### Matching a target effective hole mass within crystals of three elements

9 crystals of three elements are candidates. Target effective hole mass: 4.2 mₑ, within 0.1 mₑ. Each is calculated in turn with PBEsol in the unnamed plane-wave code.

Each candidate already has a calculated minimum direct gap, listed below.

| candidate | minimum direct gap (eV) |
|---|---|
| HfSnS4 (I-4) | 1.6 |
| HfSnO4 (Pmma) | 3.0 |
| Zn7CdO8 (Amm2) | 0.4 |
| W3MoS12 (P4) | 0.9 |
| Cd2TeSe (Cm) | 0.3 |
| SiGeO4 (P6_3) | 4.4 |
| NaInS2 (Pna2_1) | 2.1 |
| Al4GaAs5 (Cm) | 1.6 |
| ZrSi3O8 (P3m1) | 4.6 |

For crystals of three elements, earlier results link a larger minimum direct gap mostly to a larger effective hole mass, which guides the next choice. First candidate: W3MoS12, effective hole mass 2.2 mₑ. That is too low, so the next candidate has a larger minimum direct gap: HfSnO4, with 3.0 eV. It gives 4.1 mₑ. It is within tolerance, so this is the crystal sought.